## On the pressure required for a chosen change in volume per atom in H3SeC4 (P2_1/c)

For H3SeC4 (P2_1/c), we seek the pressure that yields a change in volume per atom of -11.180 % to within 0.500 %, by means of r2SCAN+D3(BJ) calculations in the unnamed code. No settings other than 1, 2, 3 and 4 GPa were included in the calculations.

An initial run at 3 GPa yields -14.131 %. The value so far is below the target. To establish the direction of change, a second run is made at 1 GPa, returning -6.868 %. From a linear estimate through the last two points, the target should lie at roughly 2.2 GPa. At 2 GPa, the closest available setting, we obtain -11.036 %. Agreement with -11.180 % is thus achieved within the tolerance, concluding the search after three runs.